Using GLLB-SC in GPAW 26.7.0, we calculate the band gap of 14 crystals of space group Pm that contain sulfur one by one until we find a value within 0.070 eV of 2.215 eV. Keep in mind that the geometries come from an earlier relaxation with PBE+D3(BJ).

We already have the mean atomic mass for all candidates, as listed here.

| candidate | mean atomic mass (u) |
|---|---|
| Mo4TeSeS6 | 65.2 |
| WMoSe2S2 | 83.6 |
| Sn2SeS3 | 68.8 |
| ZrHfS6 | 57.8 |
| Hf2PS2Cl | 81.3 |
| Bi3SbTe3S3 | 122.8 |
| Bi4Sb4Te6Se3S3 | 121.1 |
| W3MoSe6S2 | 98.8 |
| WMoSeS3 | 75.8 |
| Sb4Se3S3 | 82.0 |
| Bi2Sb6Te10SeS | 126.8 |
| Bi4Sb4Te3Se3S6 | 106.8 |
| Al8Se5S3 | 44.2 |
| Bi2SbAsS4I4 | 104.2 |

For crystals of space group Pm that contain sulfur, previous results indicate that the band gap mostly falls as the mean atomic mass rises: a higher mean atomic mass tends to mean a smaller band gap. The choice of candidate follows this trend.

1. The first candidate is W3MoSe6S2, and its band gap comes out at 1.293 eV.
2. The result falls short, so we pick Mo4TeSeS6, with a lower mean atomic mass of 65.2 u. Its result is 0.818 eV.
3. The rule of thumb failed for Mo4TeSeS6, whose result moved away from the target. Mean atomic mass is only part of the picture, and the search goes on. Since the value is too low, the next choice is Al8Se5S3, whose mean atomic mass of 44.2 u is lower. It yields 2.215 eV.

This crystal meets the target of 2.215 eV within the tolerance, so it is the one we were looking for, found after three runs.